**Finding the biaxial strain in the (001) plane that gives HfTiCN (P4/mmm) a desired in-plane stress**

The question addressed here is at which biaxial strain in the (001) plane the in-plane stress of HfTiCN (P4/mmm) reaches −6.613 GPa, within 1.000 GPa, and it is answered by PET-MAD-S 1.6 calculations in UPET. Calculations are available only at -2, -1, +1 and +2 %, so the answer can be given only in terms of these settings.

The first run, at +2 %, gives 10.753 GPa. The value obtained so far is too high, and since more stretching needs more tensile stress, the next run was placed at −1 %, which gave −6.513 GPa. With this value inside the tolerance, the search is complete, having taken two runs in total.